## Adjusting share of Si replaced by C to reach a target density for Si (C2/m)

PBEsol calculations in VASP are used to find the share of Si replaced by C at which Si (C2/m) has a density of 2.46 g/cm³, to within 0.06 g/cm³. Only the settings 0, 12.5, 50, 75 and 100 % are open for runs.

The first run, at 75 %, gives 3.17 g/cm³.

Too high. One run does not show which way to go, so a second run is made at 100 %: 3.38 g/cm³.

The step went the wrong way, so the next run is at 12.5 %. Result: 2.45 g/cm³.

This meets the target within the tolerance, and no further runs are needed.

Interpolated, the setting for exactly 2.46 g/cm³ is about 13.4 %.

The runs described so far, in the order they were made:

| share replaced (%) | density (g/cm³) |
|---|---|
| 75 | 3.17 |
| 100 | 3.38 |
| 12.5 | 2.45 |